The density of states near the Fermi level of crystals of space group P4mm and a search for a target value

There are 14 crystals of space group P4mm to choose from, and the one wanted has a density of states near the Fermi level of 0.96 states/eV per atom, to within 0.04 states/eV per atom. Its density of states near the Fermi level is found by calculations with r2SCAN in GPAW 26.7.0, done for one candidate after another. A separate method, PBE, was used to relax the crystal structures before these calculations were made. The mean atomic mass of each candidate is already known and is listed in the table below.

```
candidate   mean atomic mass (u)
TiCoRuW                     97.9
Al2Ni2CuPt                  71.7
MnZnAlCu                    52.7
TiCoAuMo                    99.9
TaNi2Si                     81.6
TiTaCoRu                    97.2
InCuO2                      52.6
TiNbCoRu                    75.2
LaCeTa2Te2                 149.4
Al2Ni2PtRu                  77.9
BaV2C2                      52.6
Ce2AlCo2As                  83.3
Al2NiCu                     44.1
Al2CuPt                     78.1
```

Previous results for crystals of space group P4mm indicate that the density of states near the Fermi level is mostly higher where the mean atomic mass is higher. This relation guided the search.

1. The first candidate is Al2Ni2CuPt, and its density of states near the Fermi level comes out as 0.43 states/eV per atom.
2. This is too low, so the next candidate has a higher mean atomic mass: TiCoAuMo, with 99.9 u. It gives 0.95 states/eV per atom.

Since this lies within the tolerance, this crystal is the one being searched for.